The task is to find which of 10 crystals that contain zinc comes to an effective electron mass of 0.34 mₑ, allowing 0.01 mₑ. The candidates are calculated with LDA in GPAW 26.7.0, one at a time. For the relaxation of the crystal structures, r2SCAN was used, a different method from the one behind these values.

From previous calculations, the minimum direct gap is known for all of the candidates. These values are collected in the table.

```
candidate   structure  minimum direct gap (eV)
Zn3HgSe2S2         Cm                    0.480
CsZnAs3O6          R3                    2.913
Mg3Zn3SeS5       P3m1                    1.631
Zn2CdSe3         P3m1                    0.537
ZnBeTe2        Pmc2_1                    1.875
MgZnPI           Pmm2                    1.905
CdZnS2          P-4m2                    1.163
Zn2BeSe2S        Imm2                    1.874
ZnCd3Se4           Pm                    0.382
ZnSiAs2         I-42d                    0.965
```

For crystals that contain zinc, previous calculations suggest that a larger minimum direct gap usually goes together with a larger effective electron mass. The search made use of this trend.

Starting with CsZnAs3O6, the effective electron mass comes out as 0.95 mₑ.

Since the result is above the target, a crystal with a smaller minimum direct gap is chosen next. This is CdZnS2, whose minimum direct gap is 1.163 eV, and it gives 0.12 mₑ.

The last two results give a straight line. The target lies at a minimum direct gap of about 1.627 eV. Of the candidates left, Mg3Zn3SeS5 is closest (1.631 eV). It gives 0.19 mₑ.

The value is too low. The next choice is therefore MgZnPI, which has a larger minimum direct gap of 1.905 eV, and its result is 0.34 mₑ.

This result is close enough to the target of 0.34 mₑ, so the search ends with this crystal after four runs.